### Search among crystals of space group C2/m that contain arsenic for a given linear thermal expansion coefficient at 300 K

The question is which of 8 crystals of space group C2/m that contain arsenic reaches a linear thermal expansion coefficient at 300 K of 6.4 ×10⁻⁶/K, within 0.5 ×10⁻⁶/K. Each candidate is calculated in turn, with PBEsol in VASP. For each candidate, earlier calculations provide the formation energy. These values are listed below.

| candidate | formation energy (eV/atom) |
|---|---|
| BaMg2SbAs | -0.85 |
| Ca6AsP2I3 | -1.50 |
| BaMg2BiAs | -0.78 |
| NbAs2 | -0.59 |
| BaSrCd4As4 | -0.62 |
| Ca6As2PI3 | -1.50 |
| WAs2 | -0.12 |
| TaAs2 | -0.52 |

Earlier data on crystals of space group C2/m that contain arsenic: formation energy and linear thermal expansion coefficient at 300 K mostly move in opposite directions. So a higher formation energy points to a smaller linear thermal expansion coefficient at 300 K. This guides the selection.

First candidate: Ca6As2PI3. Its linear thermal expansion coefficient at 300 K comes out at 19.4 ×10⁻⁶/K.

This is too high. The next choice is TaAs2, whose formation energy is higher, at -0.52 eV/atom. It gives 6.6 ×10⁻⁶/K.

This crystal is the one sought. The search ends.